We have 11 arsenic-doped crystals that contain sulfur and want one whose substitution energy is 2.149 eV, give or take 0.040 eV. The substitution energy is calculated with GPAW 26.7.0 at the PBE+D3(BJ) level, one crystal at a time. Here is the change in volume per atom of each candidate, as found in earlier calculations.

```
candidate  crystal structure                                                                defect  change in volume (%)
Ga3InS4                 P3m1                                            As-doped, cell of 32 atoms                  0.16
WMoSe2S2               P-6m2                                            As-doped, cell of 24 atoms                 −0.19
Nb2SeS3                 P3m1                                            As-doped, cell of 24 atoms                 −1.54
GaIn3Se3S               P3m1                                            As-doped, cell of 32 atoms                 −0.70
Mo2TeS3                P-6m2                                            As-doped, cell of 36 atoms                 −1.25
MoTeS                  P-3m1                                            As-doped, cell of 24 atoms                  0.08
TaWS4                  P-6m2                                            As-doped, cell of 24 atoms                  0.40
W3MoSe3S5               P3m1                                            As-doped, cell of 36 atoms                 −0.74
Ga3InSe3S               P3m1                                            As-doped, cell of 32 atoms                 −1.11
GaS                     R-3m  As-doped, +2.4% biaxial strain in the (0001) plane, cell of 64 atoms                 −0.65
WMoTeS3                P-6m2                                            As-doped, cell of 36 atoms                 −0.35
```

A helpful pattern from earlier results on arsenic-doped crystals that contain sulfur is that a larger change in volume per atom usually comes with a higher substitution energy. We follow it when choosing.

The first candidate is As-doped GaIn3Se3S. Its substitution energy comes out as 1.361 eV. That falls short of the target, so we choose a candidate with a larger change in volume per atom, namely As-doped MoTeS at 0.08 %. The calculation gives 1.536 eV. That is too low, so we pick a crystal with a larger change in volume per atom: As-doped TaWS4, whose change in volume per atom is 0.40 %. It gives 2.418 eV. Using a linear estimate from the last two results, the target should lie at a change in volume per atom of about 0.30 %. The nearest candidate left is As-doped Ga3InS4, at 0.16 %, which gives 2.309 eV. Let us take stock after four runs. The results and the rule we followed both point to change in volume per atom between 0.08 % and 0.16 % for the crystal we are looking for. Unfortunately, no untried candidate lies in that window, and so we stop. For the record, As-doped Ga3InS4 came closest, with 2.309 eV.